The task is to determine the biaxial strain in its plane at which the band gap of MgCdCl4 (single layer) reaches 5.51 eV, within 0.02 eV. This is addressed by calculations with HSE06 in VASP. The geometries were taken from an earlier relaxation with PBE. Only the following settings can be evaluated: 0, +0.8, +1.6 and +3.2 %.

The search begins at +3.2 %, which gives 5.48 eV.

The first run used the setting at one end of the available range, and its result was too low. Only settings on one side therefore remain, and the next run uses +1.6 %. It gives 5.56 eV. The target of 5.51 eV lies between the results for the neighbouring settings +1.6 % and +3.2 %, but neither result is within the tolerance. The closest is +3.2 %, with 5.48 eV. A straight line between the two results reaches the target at about +2.60 %.